**Thickness of a film with (0001) faces as a means to set the electron affinity of Al2O3 (R-3c)**

The target is an electron affinity of 2.381 eV ± 0.020 eV for Al2O3 (R-3c). The required thickness of a film with (0001) faces is found from LDA runs in Quantum ESPRESSO 7.5. Structures were relaxed beforehand with PBEsol. Calculations are available only at 4.3, 6.5, 8.7 and 10.8 Å.

The run at 10.8 Å returns 2.110 eV.

The opening run at an extreme setting came out too low, which leaves settings on one side only. At 6.5 Å, the value is 2.373 eV. This meets the target of 2.381 eV within tolerance, ending the search after two runs.